The formation energy of crystals that contain lanthanum and a search for a set value

The task is to find which of 12 crystals that contain lanthanum has a formation energy of -0.44 eV/atom, to within 0.10 eV/atom. We work through the candidates one by one. The calculations use PBE in CP2K 2026.2.

Below is the mean nearest-neighbour distance of each candidate. These numbers are from earlier calculations.

```
candidate                  mean nearest-neighbour distance (Å)
La2LuInO6 (R3)                                          2.2476
CaLa2NbO6 (P2_1/c)                                      2.1594
LaScO3 (cubic perovskite)                               2.2069
NaLaHf2Te6 (Amm2)                                       2.8839
LaAlSi (I4_1md)                                         2.7248
LaYCl6 (P-6)                                            2.8842
LaYTa2O8 (C2)                                           1.9721
LaI3 (P6_3/m)                                           3.2943
LaZnNi (P-62m)                                          2.7819
KLaZrHfO6 (I-4)                                         2.1932
LaMg2 (cubic Laves)                                     3.3071
LaSnPb2 (P4/mmm)                                        3.4985
```

Among crystals that contain lanthanum, a larger mean nearest-neighbour distance mostly goes with a higher formation energy. This is known from earlier results. It guided my choice.

Our first candidate is NaLaHf2Te6, with a calculated formation energy of -0.77 eV/atom.

That value is too low. We move to a larger mean nearest-neighbour distance and take LaYCl6, whose mean nearest-neighbour distance is 2.8842 Å. The result is -2.39 eV/atom.

For LaYCl6, the result went the wrong way. The rule of thumb does not hold here. The mean nearest-neighbour distance alone does not decide the result. The search goes on. Since the result is too low, we look for a larger mean nearest-neighbour distance. LaSnPb2 has 3.4985 Å. Its result is -0.47 eV/atom.

It meets the target within the tolerance. The search needed three runs to find this crystal.